## Search among crystals that contain selenium for a wanted bulk modulus

Among 13 crystals that contain selenium, we looked for a crystal with a bulk modulus of 46.4 GPa, within 1.0 GPa. Each candidate was calculated separately with Stillinger-Weber in LAMMPS.

Earlier calculations had given the volume per atom for every candidate. The values were as follows.

| candidate | volume per atom (Å³) |
|---|---|
| Zn2CdHgSe4 (R3m) | 25.177 |
| Zn8Te4Se3S (I-4m2) | 25.273 |
| Zn2Cd2TeSe2S (P2) | 25.857 |
| Zn5Te2SeS2 (I-4m2) | 23.995 |
| Cd4Te3Se (Pmm2) | 32.311 |
| Cd2Hg3Te3Se2 (Imm2) | 31.351 |
| Cd4TeSeS2 (Amm2) | 27.662 |
| Zn4Cd2Se3S3 (Cm) | 22.889 |
| ZnCd2HgSe4 (P-4m2) | 26.471 |
| Hg5TeSe4 (Imm2) | 29.188 |
| ZnCd3Te2SeS (Cm) | 28.530 |
| Hg6TeSe3S2 (P3m1) | 27.871 |
| Cd3HgSeS3 (Pm) | 25.584 |

The choice of the next candidate followed earlier results for crystals that contain selenium, in which a larger volume per atom was mostly accompanied by a lower bulk modulus.

We started with Zn2CdHgSe4, which gave 59.7 GPa. With the result too high, we chose Hg6TeSe3S2, whose volume per atom of 27.871 Å³ was larger. Its calculation gave 53.5 GPa. A linear estimate from the last two results placed the target near a volume per atom of 30.956 Å³. The closest remaining candidate was Cd2Hg3Te3Se2 (31.351 Å³), which gave 46.0 GPa. This crystal met the requirement, and no further candidates were checked.